At which strain along [010] under uniaxial stress does the density of Ti2WSi2Ge4 (C2) come to 7.79 g/cm³, within 0.01 g/cm³? This is determined here with PBEsol calculations carried out in VASP 6.6.1. Only the settings 0, +0.8, +1.6 and +2.4 % are available for the runs.

At +2.4 %, the first run gives a value of 7.75 g/cm³. So far the value is too low. Since stretching a crystal usually lowers its density, the next setting should lie on the side that corrects this, and +0.8 % was chosen. It gave 7.84 g/cm³.

A linear estimate from the last two points puts the target at roughly +1.69 %. The next run is therefore made at +1.6 %, the nearest available setting, and gives 7.79 g/cm³. This is within the tolerance, and the search ends here after three runs.